We look among 12 crystals that contain antimony for one with an elastic constant C33 of 152 GPa, within 4 GPa. The elastic constant C33 is calculated with PET-OMat-S in UPET 0.3.1, one candidate after another. The table below lists the volume per atom of each candidate, as known from earlier calculations.

| candidate | volume per atom (Å³) |
|---|---|
| Al4GaSb5 (R3m) | 30.2 |
| AlGa2Sb2As (P3m1) | 27.8 |
| Ga3BSbP3 (P3m1) | 20.2 |
| SrMnFeSbO6 (R3) | 12.2 |
| InAlSb2 (P3m1) | 33.3 |
| ZnAlSbTe (R3m) | 29.9 |
| In3SbPN (P3m1) | 25.5 |
| Ga6SbP5 (P3m1) | 22.2 |
| InAg2BiSb2 (R3m) | 27.5 |
| In5SbAs3P (R3m) | 30.3 |
| Hf2AgSb3 (P-4m2) | 23.0 |
| In6SbP5 (P3m1) | 28.0 |

The search is guided by a trend seen in earlier results for crystals that contain antimony, namely that those with a larger volume per atom mostly have a lower elastic constant C33.

We begin with AlGa2Sb2As, whose elastic constant C33 comes out at 105 GPa. We are below the target, so a crystal with a smaller volume per atom comes next. For Ga3BSbP3, with 20.2 Å³, the value is 175 GPa. If the value changed linearly with the volume per atom, the target would lie at about 22.7 Å³. Of the candidates still open, Hf2AgSb3 (23.0 Å³) is the closest, and it gives 141 GPa. Drawing a straight line through the last two results, we expect the target near a volume per atom of 22.1 Å³. The closest remaining candidate is Ga6SbP5 (22.2 Å³), which yields 150 GPa. This crystal therefore meets the target of 152 GPa within the tolerance, and the search ends after four runs.